The mean nearest-neighbour distance of Al2TeC (R3m) depends on the thickness of a film with (11-20) faces. Runs with MACE-MPA-0+D3(BJ) in MACE are used to find where it comes to 2.071 Å, within 0.002 Å. Runs can only be done at 3.6, 5.4, 7.3 and 9.1 Å. Nothing in between is available.

The search begins at 5.4 Å, with a result of 2.093 Å.

The value is above the target. To find the direction, a second run is made at 3.6 Å, giving 2.071 Å. This meets the tolerance, which ends the search after two runs.